**Ca2SiO4 (I4/mmm): biaxial strain in the (100) plane required for a specified minimum optical phonon frequency**

Calculations with r2SCAN+D4 in the unnamed plane-wave code are used to find the biaxial strain in the (100) plane at which Ca2SiO4 (I4/mmm) has a minimum optical phonon frequency of 198 cm⁻¹, within 1 cm⁻¹. The set of permitted settings is limited to -1, 0, +1 and +2 %.

At 0 %, the first run yields 204 cm⁻¹. Too high, but a single run cannot show which way to move. The second run, at -1 %, yields 208 cm⁻¹. The result moved away from the target, so the search turns to +1 %, on the other side. It gives 199 cm⁻¹. This is within the tolerance of the target, and the search ends after three runs.